At which biaxial strain in the (110) plane does the minimum direct gap of B4SbP3 (P-43m) reach 0.88 eV, give or take 0.01 eV? Calculations with PBE+D3(BJ) in CP2K can answer that. For the geometry, an earlier relaxation with PBE was used. Runs are possible at 0, +1, +2 and +3 %, and at no other settings.

A first calculation at 0 % yields 0.95 eV.

The opening run sat at one end of the range of settings, and its value was too high. With only one direction left to explore, we move to +1 %, which produces 0.88 eV.

That is within the tolerance, so the search ends here after two runs.